Among 14 crystals that contain tin, one with a band gap of 1.73 eV is sought. The tolerance is 0.10 eV. Calculations use WC in PySCF 2.15.1 and cover one candidate per run. The crystal structures had been relaxed with PBE before these calculations.

For each candidate, the mean atomic mass is already known. It is given below.

| candidate | structure | mean atomic mass (u) |
|---|---|---|
| SiSn | rock salt | 73 |
| Si2SnO6 | C2 | 30 |
| SiSn | CsCl type | 73 |
| HgSn2Te2Se | P-3m1 | 129 |
| MoSnBr2N2 | P-6m2 | 67 |
| SiSnC2 | P6_3mc | 43 |
| TiSnPb2O6 | Pm | 68 |
| Cs2SnCl6 | Fm-3m | 66 |
| Si3Ge4Sn | P-43m | 62 |
| GeSn | zinc blende | 96 |
| CsKSnCl6 | F-43m | 56 |
| HfSnO4 | P-4m2 | 60 |
| Ir5Sn7 | I4mm | 149 |
| BaAg2SnS4 | I222 | 75 |

The choice of candidates relies on earlier results for crystals that contain tin. There, the band gap mostly falls as the mean atomic mass rises. Those with a higher mean atomic mass mostly have a smaller band gap.

1. Run 1: HgSn2Te2Se. Result: 0.00 eV.
2. The value lies below the target. So the next candidate should have a lower mean atomic mass. SiSn (rock salt) is chosen, at 73 u. Its result is 0.00 eV.
3. Since the value is too low, Si2SnO6 follows. Its mean atomic mass of 30 u is lower. The calculation gives 3.26 eV.
4. By a straight line through the last two points, the target needs a mean atomic mass of about 50 u. Of the remaining crystals, CsKSnCl6 is closest with 56 u. It yields 2.46 eV.
5. The last result is too high. A crystal with a higher mean atomic mass is next. This is MoSnBr2N2, with a mean atomic mass of 67 u. It gives 0.00 eV.
6. A linear estimate from the last two results gives a mean atomic mass of about 59 u. The closest remaining candidate is HfSnO4, with 60 u. Its result is 1.70 eV.

Its value meets the target of 1.73 eV within the tolerance. The search stops with this crystal.